The pressure at which AlGa3O6 (Cm) attains a given band gap

The question is at which pressure the band gap of AlGa3O6 (Cm) reaches 5.65 eV, within 0.03 eV. Calculations with PBE0@PBE in GPAW 26.7.0 answer it. The geometries come from an earlier relaxation with PBEsol. No settings other than 0, 3, 6, 9 and 12 GPa were accessible to the calculations.

The initial run at 12 GPa yields 5.75 eV. The first run, at the extreme end of the available settings, gives a value above the target, so only the settings on one side remain. The next is 9 GPa, which gives 5.63 eV. This is close enough to the target, and two runs suffice.